Finding the biaxial strain in the (110) plane that gives Ba2HfO4 (I4/mmm) the density we want

We run CP2K with PBEsol on Ba2HfO4 (I4/mmm) and change the biaxial strain in the (110) plane until the density lands on 7.294 g/cm³, within 0.010 g/cm³. The settings we can actually compute are -1, -0.5, 0, +0.5 and +1 %, and that is the full list.

Running first at 0 %, we get 7.391 g/cm³. Right now we are too high. Here the physics helps: stretching a crystal usually lowers its density. That points us to +1 %, which gives 7.291 g/cm³. That is within the tolerance, so we stop here after two runs. An interpolation between the runs gives about +0.970 % for exactly 7.294 g/cm³.